# Which pressure gives Al2GaAs2P (P3m1) the wanted lattice parameter c

I looked for the pressure that brings the lattice parameter c of Al2GaAs2P (P3m1) to 9.6512 Å, within 0.0100 Å, using PBEsol in Quantum ESPRESSO and trying one setting after another. I should add that I can only run the calculations at 0, 1.5, 3, 4.5 and 6 GPa and at nothing in between.

To begin with I tried 0 GPa, which gave 9.7050 Å. The value so far was too high, and since pressure usually shortens the lattice parameters, the next setting had to lie on the side that corrects this. I chose 1.5 GPa, which gave 9.6452 Å. Since this lies within the tolerance, the search was complete after two runs. An interpolation between the runs puts exactly 9.6512 Å at around 1.35 GPa.